**Pressure as a control parameter for the lattice parameter a of SrCaRu2O6 (I-42m)**

The aim was to identify the pressure at which SrCaRu2O6 (I-42m) has a lattice parameter a of 5.343 Å, within 0.005 Å. To this end, PBEsol calculations were carried out with Quantum ESPRESSO. The available settings are restricted to 0, 4, 8 and 12 GPa.

The search was started at 0 GPa, where 5.420 Å was found. The value obtained so far was too high. Since pressure usually shortens the lattice parameters, the search moved to 8 GPa, which gave 5.344 Å. This is within the tolerance, and the search was therefore ended.